Finding the biaxial strain in the (001) plane that gives MnCoNi6 (P4/mmm) its target density of states near the Fermi level

This memo tracks a search: for MnCoNi6 (P4/mmm), what biaxial strain in the (001) plane brings the density of states near the Fermi level to 1.22 states/eV per atom within 0.01 states/eV per atom? Each run uses PBE in Quantum ESPRESSO 7.5. The choice is restricted to the settings we can actually run, which are 0, +1.5, +3 and +4.5 %.

The first run, at 0 %, gives 1.12 states/eV per atom. Too low at the very first setting, which was already at the edge of the range. So the search can only continue on one side, and +1.5 % is the next stop. It returns 1.14 states/eV per atom. The last step went the right way but not far enough, so we go further, to +3 %. It gives 1.17 states/eV per atom. A linear estimate from the last two points puts the target near +5.5 %, so we run the closest setting, +4.5 %, and get 1.22 states/eV per atom. Close enough to the target of 1.22 states/eV per atom, so we are done after four runs.